Aim: to find the number of layers at which the minimum direct gap of WS2 (P6_3/mmc) reaches 3.011 eV, within 0.004 eV. Method: PBE0@PBE calculations in GPAW. The crystal structures had been relaxed beforehand with rev-vdW-DF2. Only the settings 1, 2, 3 and 5 layers are available for the calculations.

An initial run at 1 layer returns 3.062 eV. The first run used an end setting of the range and its result was too high, so only settings on one side remain. The next is 2 layers, which gives 3.012 eV. The result agrees with the target of 3.011 eV to within the tolerance, so the search is complete after two runs.